The aim is to find the biaxial strain in the (001) plane that brings the volume per atom of YSc2N3 (I4/mmm) to 12.844 Å³, with a tolerance of 0.020 Å³. Runs were done with PET-OMat-S in UPET. Apart from -0.8, 0, +0.8 and +1.6 %, no settings are accessible to the runs.

Starting at 0 %, the result is 12.691 Å³. The value so far is too low. Since stretching a crystal usually gives it more volume, the next run uses +1.6 %, which gives 12.994 Å³. The linear estimate based on the last two points is about +0.81 %. Since +0.8 % is the nearest setting that can be used, it was run next and yields 12.842 Å³. With this, the tolerance is satisfied and the search was stopped.